The aim is to identify, among 10 crystals that contain selenium, one whose effective electron mass equals 0.28 mₑ within 0.01 mₑ. Each candidate is calculated separately in GPAW using GLLB-SC. Relaxation of the crystal structures had been carried out beforehand with r2SCAN. The following table lists the minimum direct gap of the candidates, taken from previous calculations.

```
candidate         structure  minimum direct gap (eV)
MgSnSe3                 R-3                      1.2
Sr2CdSe2F2            P-4m2                      3.6
Zn2Pb2SeS3             P3m1                      2.3
Rb2Se          antifluorite                      5.3
Zn4TeSeS2              P3m1                      0.8
Zn2CdHg3Se3S3          P31m                      0.8
Zr2Hf2SeS7               Cm                      1.4
ZnCd5SeS5                Cm                      2.2
CdPbSeS              P6_3mc                      2.3
Be3Cd3SeS5             P3m1                      3.0
```

Earlier results for crystals that contain selenium show that those with a larger minimum direct gap mostly have a larger effective electron mass. This trend guides the choice of the next candidate. For the first candidate, Rb2Se, the calculation yields 0.40 mₑ. With the value too high, Sr2CdSe2F2 is chosen next for its smaller minimum direct gap of 3.6 eV. The calculation returns 0.34 mₑ. The straight line defined by the last two results meets the target at a minimum direct gap of approximately 1.9 eV. The next calculation is therefore for ZnCd5SeS5, whose minimum direct gap of 2.2 eV is the closest available, and it gives 0.16 mₑ. Linear estimation from the two latest results points to a minimum direct gap near 3.1 eV. The remaining candidate closest to this is Be3Cd3SeS5 (3.0 eV), for which the result is 0.28 mₑ. This crystal therefore meets the target of 0.28 mₑ within the tolerance and is the one sought.